**Search among sheets that contain selenium for a chosen electron affinity**

Among 10 sheets that contain selenium, one is sought whose electron affinity lies within 0.050 eV of 4.137 eV. Candidates are calculated one after the other, using LDA in CP2K 2026.2. All calculations start from structures that had been relaxed with r2SCAN+D3(BJ).

For each candidate, the band gap is known from earlier calculations. The values follow.

```
candidate            form  band gap (eV)
ScSiSe3          2 layers          1.208
Sb6Te7Se2    single layer          0.640
Bi2Sb2Te5Se      3 layers          0.323
Mo5Te2Se8    single layer          1.402
GaSe             2 layers          1.383
ZrSeS        single layer          0.524
AlIn3Se4     single layer          1.546
InSe             3 layers          0.664
MoSeS            4 layers          0.974
AgBiP2Se6        4 layers          1.102
```

The choice is guided by earlier results for sheets that contain selenium. In these, a larger band gap mostly comes with a smaller electron affinity.

The first candidate is InSe. Its electron affinity comes out at 4.954 eV.

The result is above the target. The next candidate should have a larger band gap. ScSiSe3, at 1.208 eV, gives 5.133 eV.

The result for ScSiSe3 moved away from the target, against the rule of thumb. The band gap is not all that counts. With the result too high, a larger band gap was called for, and AlIn3Se4 (1.546 eV) came next, giving 3.929 eV.

A straight line through the last two results puts the target at a band gap of about 1.488 eV. Of the candidates left, Mo5Te2Se8 comes nearest, with 1.402 eV. It gives 3.924 eV.

The run for Mo5Te2Se8 went the wrong way. The band gap evidently does not settle the outcome by itself. Since the result is below the target, I picked a crystal with a smaller band gap, GaSe with 1.383 eV, and got 4.134 eV.

That is close enough to 4.137 eV. This crystal is the one looked for.